Among 13 oxygen-doped crystals that contain nitrogen, we look for one with a change in volume per atom of 1.23 % ± 0.06 %. Candidates are calculated one by one with PBEsol in VASP.

From earlier calculations, the candidates have the following distances to the site's neighbours:

```
candidate  crystal structure                     defect  mean distance to neighbours (Å)
Ti2MoCN2               P-6m2  O-doped, cell of 24 atoms                           2.2032
YSc2InN4              P4/mmm  O-doped, cell of 32 atoms                           2.3696
Ti4BS2N                P-3m1  O-doped, cell of 32 atoms                           2.1596
Li5NCl2                 R-3m  O-doped, cell of 32 atoms                           2.0987
Al4GaInN6               P3m1  O-doped, cell of 36 atoms                           2.0155
MgZnSi2N4                 Pc  O-doped, cell of 32 atoms                           1.7378
Fe3N                  P6_322  O-doped, cell of 24 atoms                           1.9379
LiH2N                    I-4  O-doped, cell of 32 atoms                           1.0156
Si2GeN4                   Cc  O-doped, cell of 28 atoms                           1.8615
TiMoN2                 P-3m1  O-doped, cell of 36 atoms                           2.1803
W4MoN5                 P-6m2  O-doped, cell of 40 atoms                           2.2923
Si3Ge3N8                  Cc  O-doped, cell of 28 atoms                           1.8955
Sc2GaN3                 Immm  O-doped, cell of 30 atoms                           2.2651
```

Since earlier results for oxygen-doped crystals that contain nitrogen mostly pair a larger distance to the site's neighbours with a smaller change in volume per atom, the search is guided by the distance to the site's neighbours.

1. The first candidate is O-doped Ti4BS2N. Its change in volume per atom comes out as 0.27 %.
2. The value falls short of the target, so the choice moves to a smaller distance to the site's neighbours. O-doped Fe3N (1.9379 Å) gives 0.92 %.
3. A linear estimate puts the target at a distance to the site's neighbours of about 1.8322 Å. O-doped Si2GeN4, at 1.8615 Å, is the nearest remaining candidate and gives 1.21 %.

That is the crystal we were looking for, found after three runs.